Using VASP 6.6.1 with PBEsol, ionisation energy is calculated candidate by candidate to find which of 11 films that contain zinc reaches 3.9 eV within 0.1 eV. Previously calculated values of the band gap for all candidates are collected in the table that follows.

```
candidate           crystal structure                     film  band gap (eV)
ZnWO4(010)                       P2/c                   11.4 Å           2.95
Zn3Te2Se(10-10)                     –  11 Å, Se at the surface           1.51
Mg2ZnS3(11-20)                  P-3m1                    7.3 Å           1.60
HgZnTe2(11-20)                    R3m                    6.7 Å           1.07
Zn2CdSeS2(100)                   Imm2                    5.9 Å           1.89
MgZn2HgS4(11-20)                 P3m1                    5.9 Å           2.20
ZnCd3HgTe5(010)                    Cm                    6.8 Å           1.36
Zn5TeSe2S2(100)                  Imm2                    8.0 Å           1.51
Zn3Hg2SeS4(11-20)                   –   8 Å, Se at the surface           1.48
K2ZnCdBi2(11-20)                P-6m2                    9.6 Å           0.63
Zn3Cd2Se2S3(11-20)                R3m                    8.0 Å           1.99
```

Guided by earlier results for films that contain zinc, in which a larger band gap mostly accompanies a higher ionisation energy, the search picks candidates accordingly.

1. The calculation for ZnWO4(010) comes first and returns 7.2 eV.
2. A smaller band gap is needed, and K2ZnCdBi2(11-20) (0.63 eV) is calculated next, returning 3.9 eV.

Matching the target of 3.9 eV, this crystal is the one sought, found after two runs.